### Finding a crystal with a chosen ionisation energy among films that contain bismuth

The ionisation energy should be 6.76 eV, within 0.10 eV. Candidates: 9 films that contain bismuth, calculated in turn with HSE06 in VASP 6.6.1. The candidates and their band gaps, as found in earlier calculations, are as follows.

```
candidate         crystal structure    film  band gap (eV)
Li9BiSb2(001)                  Immm   6.9 Å          0.963
Bi2SeO6(110)                   Ccce  10.7 Å          4.113
LaBiTeO2(100)                  I4mm   8.1 Å          2.088
Sr2ZnBiP(010)                P2_1/m   4.5 Å          1.619
SrAgBiSe3(010)               P2_1/m  10.4 Å          2.176
GaBiO3(001)                    Pcca  19.8 Å          3.085
InBiO3(11-20)                   R3c  11.7 Å          3.686
Sr2ScBiO6(11-20)                R-3  11.6 Å          2.876
GaBiTeO6(11-20)                P312  10.4 Å          3.535
```

Earlier results for films that contain bismuth show that those with a larger band gap mostly have a higher ionisation energy. This guides the choice of the next candidate.

Run 1, Sr2ZnBiP(010): 4.32 eV.

The result is too low. Moving to a larger band gap, InBiO3(11-20) at 3.686 eV gives 6.81 eV.

This crystal is the one that was looked for, and the search ends.